Among 10 crystals that contain mercury, which one reaches a volume per atom of 28.0 Å³, to within 0.4 Å³? Candidates are calculated one by one with PET-OMat-S+D3(BJ) in UPET.

Each candidate's mean atomic mass is already available and appears in the table below.

| candidate | structure | mean atomic mass (u) |
|---|---|---|
| Zn3HgSe4 | Pm | 89.1 |
| Hg4TeS3 | P-43m | 128.3 |
| ZnHg2SeS2 | P3m1 | 101.6 |
| Mg2Hg2Se3S | Fmm2 | 89.8 |
| HgCdSe2 | R3m | 117.7 |
| MgHgS2 | P-4m2 | 72.3 |
| Zn3Cd8HgSe10S2 | P1 | 89.6 |
| HgI2 | P4_2/nmc | 151.5 |
| Hg2SeS | Pmc2_1 | 128.1 |
| HgCdTe2 | R3m | 142.1 |

Earlier results for crystals that contain mercury show that those with a higher mean atomic mass mostly have a larger volume per atom. This guides the choice of the next candidate. The calculation for Zn3HgSe4, the first candidate, gives 24.3 Å³. Below target. The next choice is ZnHg2SeS2, with a higher mean atomic mass of 101.6 u, giving 24.8 Å³. Since the value is too low, a higher mean atomic mass is needed. Hg2SeS has 128.1 u and gives 27.7 Å³. The search is complete after three runs, since this crystal is the one that was looked for.